At what biaxial strain in its plane does the film height of MoTeS (single layer) reach 3.271 Å, to within 0.005 Å? We answer this with calculations using PET-MAD-S 1.6 in UPET 0.3.1. Runs are available only at -1.5, 0, +1.5 and +3 %, and no intermediate settings may be used.

Starting at 0 %, we find 3.335 Å. This is too high, and a single run does not tell us which way to go, so we make a second run at +3 %. It gives 3.269 Å. That is close enough to 3.271 Å to meet the tolerance, and the search is therefore finished. By interpolation between the runs, the exact target of 3.271 Å corresponds to about +2.91 %.